## Searching crystals that contain cobalt for a target Debye temperature

Among 13 crystals that contain cobalt, I looked for one with a Debye temperature of 358.8 K, within 5.0 K. I calculated the Debye temperature with EAM in LAMMPS, one candidate at a time. From earlier calculations I already have the mean nearest-neighbour distance of every candidate. They are listed here:

| candidate | mean nearest-neighbour distance (Å) |
|---|---|
| FeCoPt2 (R-3m) | 2.612 |
| Co3Pd (Imm2) | 2.536 |
| Co5AgPd (P2_1/m) | 2.529 |
| Co2NiPd (Pmmm) | 2.521 |
| Fe2Co3Cu2Pt7 (P4mm) | 2.609 |
| Co5Cu3 (R-3m) | 2.520 |
| Co5CuAg6 (P3m1) | 2.635 |
| Fe2Co3Pt (P-3m1) | 2.423 |
| Co3Pd (R-3m) | 2.524 |
| FeCo2Ni (P2/m) | 2.505 |
| FeCoAuPd (Pmmm) | 2.662 |
| FeCo2Pd (P-6m2) | 2.526 |
| CoAg (P-3m1) | 2.585 |

The choice of candidates follows earlier results for crystals that contain cobalt: there, those whose mean nearest-neighbour distance is larger mostly have a Debye temperature that is lower.

I calculated FeCo2Ni first. The result was 389.7 K. That is too high, so I moved to a crystal with a larger mean nearest-neighbour distance: Co5AgPd, at 2.529 Å. It gave 348.0 K. Following a straight line through the last two results leads to a mean nearest-neighbour distance of about 2.523 Å. I ran Co3Pd (R-3m), the nearest remaining candidate at 2.524 Å, and obtained 361.5 K. With this result within the tolerance, the search is over after three runs, and this is the crystal I was after.